We look for the share of Sn replaced by Zr that brings the mean nearest-neighbour distance of Si2GeSn3N8 (Pm) to 1.8541 Å, with a tolerance of 0.0002 Å. Each run uses PBE in VASP 6.6.1. You can run the calculation only at 0, 33.3, 66.7 and 100 %.

The first run, at 100 %, gives 1.8546 Å.

The first value is too high, and the setting behind it already lies at the edge of the range. The remaining candidates all lie on one side, and 66.7 % comes next. It yields 1.8541 Å.

The value is within the tolerance, and the search ends after two runs.